The question here is which of 11 crystals that contain tantalum has a shear modulus of 49 GPa, to within 6 GPa. We calculate the shear modulus for one candidate at a time with PET-OMat-S in UPET.

From previous calculations, the formation energy of each candidate is as follows.

```
candidate,structure,formation energy (eV/atom)
Hf2TaSi2,P4/mbm,-0.7964
Ta2NbAl9,C2/m,-0.3539
TaNbP2,P-6,-0.3857
TaCr5N6,Cm,-0.6512
TiTaMoP3,P3m1,-0.8835
Ta2VC3,Immm,-0.5554
TaCu,C2/m,0.2454
Ta2V2Si7Ge,Imm2,-0.3322
TiTa2Nb2N5,P-6m2,-1.2586
TaMo3N4,P-3m1,-0.6010
Ta2NbN3,P6_3/mmc,-0.9564
```

The choice is guided by earlier results for crystals that contain tantalum, in which candidates with a higher formation energy mostly have a lower shear modulus.

1. We start with TiTaMoP3, which gives 109 GPa.
2. The result is too high. Choosing a higher formation energy, we take Ta2VC3, whose formation energy is -0.5554 eV/atom, and get 175 GPa.
3. Against the rule of thumb, Ta2VC3 ends up further from the target. The formation energy is therefore only part of the picture, and the search continues. Since the value is too high, a crystal with a higher formation energy comes next. That is TaCu, at 0.2454 eV/atom, and it yields 49 GPa.

This crystal is the one sought, which ends the search after three runs.